# Choosing the biaxial strain in the (110) plane that gives HfIn3N4 (Pm-3m) a target volume per atom

The task in this exercise is to find the biaxial strain in the (110) plane that brings the volume per atom of HfIn3N4 (Pm-3m) to 12.923 Å³, to within 0.020 Å³, using TPSS as implemented in VASP 6.6.1. Calculations are available only at the following settings: -0.8, 0, +0.8 and +1.6 %.

The first run, at +0.8 %, gives 13.023 Å³. So far the result is too high. We know that stretching a crystal usually gives it more volume. Following that, the next run uses 0 % and yields 12.921 Å³. Here the result meets the target within the tolerance, and the search is complete after two runs.